### Share of B replaced by Al as a control on the mean nearest-neighbour distance of B2SbAs (R3m)

At which share of B replaced by Al does the mean nearest-neighbour distance of B2SbAs (R3m) reach 2.22 Å, within 0.02 Å? I answer this question with calculations using MACE-MPA-0 in MACE. Calculations are available only at the following settings: 0, 25, 50, 87.5 and 100 %.

The run at 50 %, with which I began, gives 2.28 Å. Being above the target, this result calls for a second run to establish the direction. At 100 % I obtain 2.54 Å. The direction was wrong. On the other side, at 25 %, I find 2.22 Å. This lies within the tolerance of the target, so I end the search here, after three runs.

The table below lists all the runs described above, in the order in which I made them.

```json
[
  {"share replaced (%)": 50, "mean nearest-neighbour distance (Å)": 2.28},
  {"share replaced (%)": 100, "mean nearest-neighbour distance (Å)": 2.54},
  {"share replaced (%)": 25, "mean nearest-neighbour distance (Å)": 2.22}
]
```